### Finding the wanted maximum zone-centre phonon frequency without LO shift among crystals that contain gallium

The question is which of 11 crystals that contain gallium has a maximum zone-centre phonon frequency without LO shift of 1063.8 cm⁻¹, within 20.0 cm⁻¹. I calculate the maximum zone-centre phonon frequency without LO shift with PET-OMAD-S in UPET, one candidate at a time. We already have the mean nearest-neighbour distance for every candidate from earlier calculations. They are:

| candidate | mean nearest-neighbour distance (Å) |
|---|---|
| YScGaN3 (Imm2) | 2.1895 |
| Al5GaN6 (Pm) | 1.8969 |
| Al5GaN6 (P4/mmm) | 2.0192 |
| LiGaS2 (I-42d) | 2.3117 |
| Al2Ga2InSb5 (Cm) | 2.6680 |
| Li2GaPd (F-43m) | 2.6033 |
| Ga4In3N7 (R3m) | 1.9938 |
| Ga2PN (R3m) | 2.0625 |
| GaB2SbN2 (P3m1) | 1.6808 |
| YScGa2N4 (P4/mmm) | 2.1782 |
| Hf3GaN2 (Immm) | 2.2593 |

I let earlier results for crystals that contain gallium guide the choice. In those, the maximum zone-centre phonon frequency without LO shift is mostly lower where the mean nearest-neighbour distance is larger.

First comes YScGa2N4. Its maximum zone-centre phonon frequency without LO shift is 669.1 cm⁻¹. That is too low, so I take a crystal with a smaller mean nearest-neighbour distance next: GaB2SbN2, whose mean nearest-neighbour distance is 1.6808 Å. It gives 1065.7 cm⁻¹. This meets the target 1063.8 cm⁻¹ within the tolerance, and the search ends with this crystal.